We look for a crystal with a Debye temperature of 232 K, within 10 K, among 11 crystals of two elements. Each candidate is calculated separately with AM05, using SIESTA.

Previous calculations supply the mean nearest-neighbour distance of all candidates, as shown in the table below.

| candidate | mean nearest-neighbour distance (Å) |
|---|---|
| TaB (rock salt) | 2.2774 |
| Mg2Pb (antifluorite) | 2.9784 |
| YS (rock salt) | 2.7325 |
| ScAg (CsCl type) | 2.9299 |
| MoC (rock salt) | 2.1663 |
| PbSe (rock salt) | 3.0848 |
| NbP (I4_1md) | 2.5170 |
| ZrO2 (P4_2/nmc) | 2.0789 |
| AlSb (wurtzite) | 2.6789 |
| Ag3Au (Cu3Au type) | 2.8830 |
| NaIn3 (Cu3Au type) | 3.2868 |

The search is guided by a trend seen in earlier results for crystals of two elements, where a larger mean nearest-neighbour distance mostly comes with a lower Debye temperature.

The first calculation, for ZrO2, yields a Debye temperature of 540 K. As the result exceeds the target, we turn to a crystal with a larger mean nearest-neighbour distance, namely YS (2.7325 Å), which yields 378 K. To bring the value down toward the target, we move to a larger mean nearest-neighbour distance with PbSe, whose mean nearest-neighbour distance is 3.0848 Å. Its result is 202 K. A straight line through the last two results puts the target at a mean nearest-neighbour distance of about 3.0247 Å. Of the candidates left, Mg2Pb (2.9784 Å) comes nearest, and it gave 238 K. This crystal is therefore the one that was looked for, and the search ends here.